Can one of 13 crystals of space group R3 that contain antimony reach an elastic constant C44 of 11 GPa? A match within 1 GPa counts. We test candidates one after another with SevenNet-l3i5, run in SevenNet 0.13.0.

Past calculations have worked out the mean nearest-neighbour distance for each of these crystals. The table below collects them.

| candidate | mean nearest-neighbour distance (Å) |
|---|---|
| SnSb2O6 | 2.0595 |
| PbSb2O6 | 2.0772 |
| Pt4Bi7Sb | 2.7815 |
| AlB6Sb7 | 2.3276 |
| Fe2RuSbO6 | 2.0503 |
| CdSbO3 | 2.1131 |
| Li2NbSbS6 | 2.4162 |
| Cd2BiSbO6 | 2.1168 |
| AlGa6Sb7 | 2.6738 |
| LiTi2SbS6 | 2.4512 |
| Fe2BiSbO6 | 2.0192 |
| AlIn6Sb7 | 2.8057 |
| GeSb2O6 | 1.9947 |

Earlier results give a useful hint, at least for crystals of space group R3 that contain antimony. The mean nearest-neighbour distances and elastic constants C44 mostly move in opposite directions. So a candidate with a larger mean nearest-neighbour distance likely has a lower elastic constant C44.

We start with AlB6Sb7. The result is 43 GPa. Too high. AlIn6Sb7 has a larger mean nearest-neighbour distance, namely 2.8057 Å, so it comes next. It gives 11 GPa. This is the crystal the search was looking for.